Among 11 crystals that contain titanium, the task is to identify a crystal whose Young's modulus equals 122.18 GPa within 7.00 GPa. Each candidate in turn is calculated with SevenNet-0 in SevenNet. Earlier calculations provide the formation energy of each candidate, and the table below summarises them.

```
candidate    structure  formation energy (eV/atom)
Ti4CrN5           Immm                       -1.50
TiBeCo2        Heusler                       -0.47
ZrHfTiNbSi4         Pm                       -0.81
TiMo2CN2         P-6m2                       -0.64
TiNbC             P3m1                       -0.66
TiMoC             P3m1                       -0.55
Zr2TiWSi4           Pm                       -0.71
TiMoSi2Ge2        F222                       -0.43
Ti6CN5            C2/m                       -1.67
ZrTiN2          P4/mmm                       -1.69
Ti2NbAl5Co4         Pm                       -0.43
```

The choice was guided by a trend seen in earlier results for crystals that contain titanium, namely that a higher formation energy mostly comes with a lower Young's modulus. For ZrHfTiNbSi4, the first candidate, the Young's modulus is 159.30 GPa. Since the result lies above the target, the next candidate should have a higher formation energy. This is TiMo2CN2, with -0.64 eV/atom, and its calculation gives 268.03 GPa. Against the rule of thumb, TiMo2CN2 lies further from the target than the previous candidate. Evidently the formation energy is not all that counts, and further candidates are considered. Since the result lies above the target, the next candidate should have a higher formation energy. This is TiMoSi2Ge2, with -0.43 eV/atom, and its calculation gives 123.54 GPa. With this result the search is complete: this crystal is the one that was looked for, and it took three runs to find it.